### Screening crystals of space group I4/mcm for a target formation energy

For 12 crystals of space group I4/mcm, the aim is to find one with a formation energy of -3.1241 eV/atom (tolerance 0.1000 eV/atom). The formation energy was obtained one candidate at a time, using SevenNet-0 in SevenNet 0.13.0.

From earlier calculations, mean nearest-neighbour distance is available for every candidate and is given in the table below.

| candidate | mean nearest-neighbour distance (Å) |
|---|---|
| LaAlO3 | 2.0423 |
| YAlO3 | 1.9831 |
| SrRuO3 | 2.1220 |
| CuAu2 | 2.6193 |
| Th2Cu | 3.0188 |
| Th2Ag | 3.1237 |
| SrTiO3 | 2.1157 |
| CaSnO3 | 2.1479 |
| InTe | 3.0577 |
| AlBiO3 | 2.0281 |
| ScAlO3 | 1.9312 |
| Cs3CdBr5 | 3.1258 |

Previous results on crystals of space group I4/mcm were used as a guide. For these, a larger mean nearest-neighbour distance has mostly been accompanied by a higher formation energy.

1. The search begins with AlBiO3. Its formation energy comes out as -2.0912 eV/atom.
2. As the result is above the target, ScAlO3 was chosen next for its smaller mean nearest-neighbour distance (1.9312 Å). This gives -3.1202 eV/atom.

This crystal is thus the one that was sought, found after two runs.